We want the in-plane stress of FeNiPdPt (R3m) to come to 7.0 GPa, within 0.8 GPa, and ask which biaxial strain in the (10-10) plane achieves this. The answer comes from PBEsol calculations in VASP 6.6.1. We can carry out runs at -2, -1, +1 and +2 % and at no other settings.

Starting at -1 %, we find -3.9 GPa. So far the value is too low. Physics gives a clear hint here: more stretching needs more tensile stress. Following that hint, we move to +1 % and obtain 3.6 GPa. Drawing a straight line through the last two results, we expect the target at roughly +1.9 %. We run at +2 %, the closest available setting, and obtain 6.9 GPa. This meets the tolerance, and no further runs are needed.